At which strain along [010] under uniaxial stress does the volume per atom of HfTi2WO8 (Imm2) come to 11.59 Å³, within 0.01 Å³? This is determined from SevenNet-l3i5 calculations carried out in SevenNet 0.13.0. Calculations can be carried out only at -2.4, -1.6, -0.8 and 0 %.

A first calculation at -2.4 % gives 11.46 Å³. The current value is too low. It is known that stretching a crystal usually gives it more volume. The search therefore moves to -1.6 %, which yields 11.53 Å³. A linear estimate from the last two runs gives about -0.91 %. Since -0.8 % is the nearest available setting, it is used next, yielding 11.59 Å³. With this result inside the tolerance, the search ends.